## Finding the strain along [0001] under uniaxial stress that gives GaAl3N4 (P3m1) a set minimum direct gap

The minimum direct gap of GaAl3N4 (P3m1) depends on the strain along [0001] under uniaxial stress. We look for the setting that gives 4.05 eV, within 0.02 eV. Each run uses LAK in VASP. Our data set gives results at -1.6, -0.8, 0, +0.8 and +1.6 % only.

The search starts at 0 %, with a result of 4.24 eV.

The result lies too high. A single run cannot show the trend. We test +0.8 % and get 4.13 eV.

The linear estimate from the last two runs is about +1.38 %. The nearest setting we can use is +1.6 %. The result is 4.04 eV.

This is close enough. We end the search here.